## Matching a target defect formation energy within a set of gallium vacancies

Which of 11 gallium vacancies has a defect formation energy of 2.82 eV, within 0.30 eV? We calculate the defect formation energy with PET-OMat-S in UPET 0.3.1, one candidate at a time. The table lists the outward shift of the neighbours for each candidate. These values come from earlier calculations.

| candidate | crystal structure | defect | mean outward shift of neighbours (Å) |
|---|---|---|---|
| AlGa3InAs5 | R3m | Ga vacancy (site 3 of 3), cell of 29 atoms | -0.13 |
| Al3Ga5As8 | Cm | Ga vacancy (site 4 of 5), cell of 31 atoms | -0.11 |
| Al3GaO6 | R3 | Ga vacancy, cell of 39 atoms | 0.13 |
| GaIn3O6 | R3 | Ga vacancy, cell of 39 atoms | 0.23 |
| ScGa3O6 | R3 | Ga vacancy (site 3 of 3), cell of 39 atoms | 0.19 |
| Al3GaAs2P2 | Pm | Ga vacancy, cell of 31 atoms | -0.05 |
| GaIn3AsN3 | P3m1 | Ga vacancy, cell of 31 atoms | 0.29 |
| Ga2SbP | P3m1 | Ga vacancy (next to 3 P and 1 Sb), cell of 35 atoms | -0.14 |
| NaGaSe2 | I4/mcm | Ga vacancy, cell of 31 atoms | 0.01 |
| Ga2SeS | – | Ga vacancy (next to 1 Ga and 3 Se), sheet, cell of 35 atoms | -0.32 |
| AlGa2Sb3 | P3m1 | Ga vacancy (site 2 of 2), cell of 23 atoms | -0.21 |

In gallium vacancies, outward shift of the neighbours and defect formation energy mostly rise together: a larger outward shift of the neighbours goes with a higher defect formation energy. Earlier results show this, and we use it here.

The search begins with the Ga vacancy in GaIn3O6, which gives 9.03 eV.

The result is above the target. Next: a crystal with a smaller outward shift of the neighbours, namely the Ga vacancy in AlGa2Sb3 (-0.21 Å). Result: 2.09 eV.

A straight line through the last two results reaches the target at an outward shift of the neighbours near -0.16 Å. The closest candidate still left is the Ga vacancy in Ga2SbP (-0.14 Å), which gives 2.30 eV.

From a straight line through the two most recent points, an outward shift of the neighbours of about 0.03 Å is expected to meet the target. Among those left, the Ga vacancy in NaGaSe2 (0.01 Å) is nearest, and its result is 4.13 eV.

A straight line through the last two results puts the target at an outward shift of the neighbours of about -0.10 Å. Of the remaining candidates, the Ga vacancy in Al3Ga5As8 comes nearest (-0.11 Å). It gives 3.06 eV.

That matches the target. The search stops here.